We search 13 crystals that contain magnesium for an effective hole mass of 0.49 mₑ. The tolerance is 0.08 mₑ. Candidates are calculated one after the other with r2SCAN in VASP.

Earlier calculations provide the following values of band gap.

| candidate | structure | band gap (eV) |
|---|---|---|
| MgCd2Se3 | I-4m2 | 1.66 |
| Mg2SiO4 | Pnma | 5.67 |
| Mg2ZnCd2HgTe6 | P1 | 1.36 |
| SrMg2Sb2 | P-3m1 | 1.33 |
| Mg2SiH2O5 | Imm2 | 5.05 |
| Cs2Mg2SbP | P4mm | 1.32 |
| Mg2Cd4Te5S | Cm | 1.57 |
| Mg3ZnSi2O8 | R-3m | 4.55 |
| Mg6Te4SeS | P3 | 2.62 |
| MgZnCd6Hg2Se10 | P1 | 0.83 |
| MgZn3Cd4Te5Se3 | Pm | 1.15 |
| Mg3ZnC4N8 | C2 | 4.27 |
| MgSc4ZnSe8 | F-43m | 0.96 |

Earlier results for crystals that contain magnesium show that a larger band gap mostly goes with a larger effective hole mass. This guides the choice.

First, Mg3ZnC4N8: the effective hole mass is 2.05 mₑ. Since the value is too high, we try Mg6Te4SeS. Its band gap of 2.62 eV is smaller. The result is 0.54 mₑ. This crystal matches the target of 0.49 mₑ. No further candidates are needed.